We want a crystal among 10 crystals of space group Cmc2_1 whose effective electron mass is 0.564 mₑ to within 0.020 mₑ. Each candidate is calculated separately with r2SCAN in VASP 6.6.1.

Known band gaps from earlier calculations, one per candidate:

```
candidate	band gap (eV)
RbKS3	1.68
K2S3	1.63
RbKSe3	1.01
Ag2GeS3	0.92
Ga4CO4	3.20
In3As2P	0.45
Si3GeC2	1.44
Li2SiO3	6.12
BaZnF4	5.39
MgZnCdTeSe2	1.64
```

The choice follows a trend from earlier results for crystals of space group Cmc2_1: where the band gap is larger, the effective electron mass is mostly larger as well. The search starts with Ga4CO4, which yields 0.282 mₑ. This is too low, so the next candidate has a larger band gap: BaZnF4, at 5.39 eV. It gives 0.526 mₑ. By a linear estimate, the target corresponds to a band gap of about 5.73 eV. The next candidate is Li2SiO3, nearest at 6.12 eV, which gives 0.565 mₑ. This is the crystal the search was looking for. It took three runs.